The task is to find, among 8 crystals of four elements, one whose band gap is 1.387 eV within 0.200 eV. The band gap comes from B1WC calculations in VASP, run for one candidate at a time.

The table lists the volume per atom for each candidate, as obtained in earlier calculations.

```
candidate,volume per atom (Å³)
MgAg2GeSe4 (I-4),25.052
Ba2TaAlO6 (Fm-3m),12.362
Sn4TeSeS6 (R3m),24.483
ScAlGa2O6 (R3),9.738
Sr6Si2SO (C2/m),28.663
ZnCdSn2O6 (R3),11.705
NaAl2AgSe4 (I-4),24.908
Ba2TaGaO6 (Fm-3m),12.795
```

The choice follows a trend seen in earlier results for crystals of four elements: those with a larger volume per atom mostly have a smaller band gap. First up is ScAlGa2O6. Its band gap comes out at 5.450 eV. Too high. The next candidate is MgAg2GeSe4, whose volume per atom is larger at 25.052 Å³, and it gives 1.520 eV. The value is acceptably close to 1.387 eV, which makes this crystal the answer.